Calculations with r2SCAN+rVV10 in the unnamed plane-wave code search 10 crystals that contain indium for a minimum direct gap of 1.415 eV, within 0.090 eV. One candidate is calculated at a time.

The table lists the candidates with their formation energy. The values come from earlier calculations.

```
candidate,structure,formation energy (eV/atom)
In3As2P,P3m1,-0.35
YIn2N3,P-3m1,-0.69
AlInCu2O4,P-3m1,-1.74
Ba2InSbO6,P4/mmm,-2.43
InTe,P6_3/mmc,-0.44
ScInCS,P3m1,-0.53
In2ICl,Amm2,-0.83
In2CdF4,I4/mmm,-1.99
Al3GaInSb5,R3m,-0.21
Ba2TaInO6,Fm-3m,-3.05
```

Earlier results for crystals that contain indium suggest a rule. A higher formation energy mostly comes with a smaller minimum direct gap. Candidates were chosen with this in mind.

The first candidate is Al3GaInSb5. Its minimum direct gap is 0.488 eV. The value is too low. The search moves to a lower formation energy. In2ICl, with −0.83 eV/atom, gives 1.476 eV. This crystal is therefore the one sought.